# A search among crystals that contain silicon for a given minimum direct gap

We searched among 13 crystals that contain silicon for one with a minimum direct gap of 4.55 eV, within 0.20 eV, calculating the minimum direct gap with PBEsol in CP2K for one candidate at a time.

Earlier calculations provide the mean nearest-neighbour distance for each candidate, and these values are collected in the following table.

| candidate | structure | mean nearest-neighbour distance (Å) |
|---|---|---|
| CdSiO3 | R-3c | 1.909 |
| TiNiSi | half-Heusler | 2.391 |
| HfSiO4 | R-3m | 1.967 |
| Cd4SiSnO8 | F-43m | 1.959 |
| HfPtSi | half-Heusler | 2.617 |
| HfSiO4 | Pmma | 1.721 |
| TiSi2C3 | P6_3mc | 1.914 |
| TiSi2GeO8 | P-1 | 1.803 |
| ZrSi3O8 | Cm | 1.742 |
| Zr2SiGeO8 | C2/m | 1.884 |
| SiO2 | Fd-3m | 1.616 |
| SiCO4 | I4_1md | 1.423 |
| SiGeSn2O8 | C2/m | 1.874 |

The choice of candidates was guided by earlier results for crystals that contain silicon, in which a larger mean nearest-neighbour distance mostly goes together with a smaller minimum direct gap. The initial calculation, for Zr2SiGeO8, gives 1.11 eV. As the value lies below the target, the search continued with SiCO4, which has a smaller mean nearest-neighbour distance of 1.423 Å and gives 4.66 eV. For SiCO4, we obtain 4.66 eV, which meets the target, so no further candidates were calculated beyond the two runs already made.